RbLiSe (P4/nmm): finding the right thickness of a film with (100) faces for a target minimum direct gap

Task: tune the thickness of a film with (100) faces until RbLiSe (P4/nmm) has a minimum direct gap of 2.963 eV, within 0.010 eV. All runs are HSE06 in VASP. Before these calculations, all structures had been relaxed with PBEsol. The available settings are limited to 6.8, 11.4, 16 and 20.5 Å, and the answer must be sought among these.

We started at 16 Å and got 3.027 eV. Above target. A second run at 6.8 Å should show the direction. It gives 2.802 eV. Target is somewhere between 6.8 Å and 16 Å. A run at 11.4 Å, between the two, gives 2.964 eV. This falls within the tolerance of the target, and the search ends after three runs.